### Looking through films that contain nickel for a given work function

We look among 9 films that contain nickel for one with a work function of 4.56 eV, within 0.03 eV. The work function is calculated with r2SCAN in VASP, one candidate after another.

Earlier calculations provide the mean nearest-neighbour distance of every candidate. These values are collected in the following table.

| candidate | crystal structure | film | mean nearest-neighbour distance (Å) |
|---|---|---|---|
| AlNi(100) | C2/m | 10.7 Å | 2.42 |
| NiPtSi2(010) | Pmc2_1 | 17.3 Å | 2.32 |
| TaNi3(001) | Pmmn | 13.5 Å | 2.48 |
| MgGaNi2(110) | Heusler | 8.3 Å | 2.48 |
| BeNi(110) | CsCl type | 9.1 Å | 2.22 |
| NiS(11-20) | NiAs type | 3.4 Å | 2.21 |
| NiSi(001) | Pnma | 5.5 Å | 2.22 |
| Zr2Ni(101) | I4/mcm | 8.0 Å | 2.61 |
| NiCuSb2(10-10) | P-3m1 | 14.0 Å | 2.54 |

For films that contain nickel, earlier results indicate that the work function is mostly smaller where the mean nearest-neighbour distance is larger. The choice of candidates follows this trend.

The first candidate is TaNi3(001). Its work function is 4.44 eV.

The result lies below the target, and we therefore turn to a crystal with a smaller mean nearest-neighbour distance: AlNi(100), whose mean nearest-neighbour distance is 2.42 Å. It gives 4.54 eV.

With this value inside the tolerance, the search is complete after two runs, and this crystal is the one sought.